This search goes through 9 crystals that contain manganese, calculating the transverse speed of sound of each in turn with PET-OMat-S in UPET 0.3.1, until one reaches 2.7 km/s within 0.1 km/s. Each candidate's volume per atom, known from earlier calculations, is shown in the table.

```json
[
  {"candidate": "MnGa2O4", "structure": "spinel", "volume per atom (Å³)": 11.32},
  {"candidate": "MnZn3Te3Se", "structure": "Amm2", "volume per atom (Å³)": 28.50},
  {"candidate": "Mn4FeCo3", "structure": "P4/mmm", "volume per atom (Å³)": 11.40},
  {"candidate": "Mn2Al4NiHg", "structure": "Pmmm", "volume per atom (Å³)": 14.33},
  {"candidate": "MnFeCoPd", "structure": "P4mm", "volume per atom (Å³)": 13.26},
  {"candidate": "MnFe3", "structure": "P2/m", "volume per atom (Å³)": 11.19},
  {"candidate": "MnNiC2O6", "structure": "R-3", "volume per atom (Å³)": 10.03},
  {"candidate": "MnFeNi3Pd3", "structure": "P-4m2", "volume per atom (Å³)": 13.11},
  {"candidate": "La4Mn3FeSi4", "structure": "Pmm2", "volume per atom (Å³)": 20.81}
]
```

Earlier results for crystals that contain manganese show that those with a larger volume per atom mostly have a lower transverse speed of sound. This guides the choice. For Mn4FeCo3, the first candidate, the transverse speed of sound is 3.4 km/s. Above target, so the search moves to a larger volume per atom: Mn2Al4NiHg at 14.33 Å³ gives 2.6 km/s. With a result matching 2.7 km/s, this crystal is the one looked for. It took two runs.